**The formation energy of crystals that contain yttrium: a search for a given value**

Calculations with SevenNet-l3i5 in SevenNet 0.13.0 are performed on one candidate at a time to find which of 12 crystals that contain yttrium has a formation energy of -3.0146 eV/atom, within 0.1000 eV/atom.

The mean nearest-neighbour distance of each candidate, known from earlier calculations, is listed in the following table.

```
candidate   structure  mean nearest-neighbour distance (Å)
YSc3AlInP6       Pmm2                                 2.64
Lu2YAlN4          R3m                                 2.30
LuYMgGe2         Cmmm                                 2.75
YSc2AlN4          R3m                                 2.22
La5YO9           P3m1                                 2.41
LuYSi2O7           C2                                 1.75
YScAlN3          Imm2                                 2.16
YSc2In2N5        Cmcm                                 2.30
Y2ZrS2N2        P-6m2                                 2.47
YAl3F12         Im-3m                                 1.83
Y4PTe3          Pm-3m                                 3.03
GdY2Fe9           R3m                                 2.60
```

For crystals that contain yttrium, it is known from earlier results that the formation energy is mostly higher where the mean nearest-neighbour distance is larger. This relation served as a guide in the search.

Calculation of GdY2Fe9 as the first candidate yields -0.1199 eV/atom. This result is too high, so a crystal with a smaller mean nearest-neighbour distance is taken next: YAl3F12, with a mean nearest-neighbour distance of 1.83 Å. It gives -3.6684 eV/atom. This result is too low, so a crystal with a larger mean nearest-neighbour distance is taken next: YScAlN3, with a mean nearest-neighbour distance of 2.16 Å. It gives -1.4480 eV/atom. No further crystal was identified. From the results obtained so far and the rule used to guide the search, the desired crystal is expected to have a mean nearest-neighbour distance between 1.83 Å and 2.16 Å, yet none of the remaining candidates falls in this interval. The closest value was found for YAl3F12, at -3.6684 eV/atom.